This page records a search among 15 crystals that contain gallium for a shear modulus of 51 GPa, with a tolerance of 3 GPa. Each candidate is calculated in turn with PET-OMat-S in UPET. The table below lists the volume per atom for each candidate, taken from earlier calculations.

```
candidate              volume per atom (Å³)
Ca4Mn2Ga2O11 (P4/mmm)                 11.73
Ga3In3As5P (Pmm2)                     26.13
GaNi2As (Pmc2_1)                      13.78
Al2GaIn3Sb3As3 (P31m)                 29.89
ScAl6Ga3In2P12 (P1)                   22.19
Mn3GaN (Pm-3m)                        10.78
Ga3InBAs5 (R3m)                       22.89
GaAlP2 (P-4m2)                        20.87
AlGa2In3Te6 (Cm)                      28.74
Ga2AsP (Pmn2_1)                       22.29
Y2Al4GaInN8 (C2/m)                    10.76
NbGaRhRu (P4mm)                       15.06
GaNi9Ge2 (P-3m1)                      11.37
Al2GaPtRu2 (Cmmm)                     13.93
Zn3GaNi3Pb (Amm2)                     14.61
```

In earlier work on crystals that contain gallium, the shear modulus has generally been lower where the volume per atom is larger, so we pick candidates with that in mind.

1. For Mn3GaN, the first candidate, the calculated shear modulus is 71 GPa.
2. The result is too high. Choosing a larger volume per atom, we take Zn3GaNi3Pb, whose volume per atom is 14.61 Å³, and get 26 GPa.
3. The last two results, taken on a straight line, reach the target at a volume per atom of approximately 12.48 Å³. The candidate closest to this value is Ca4Mn2Ga2O11 (11.73 Å³), for which the result is 66 GPa.
4. From a straight line through the last two results, the volume per atom we want is about 12.81 Å³. The nearest remaining candidate is GaNi2As (13.78 Å³), giving 50 GPa.

This crystal is the one sought, which ends the search after four runs.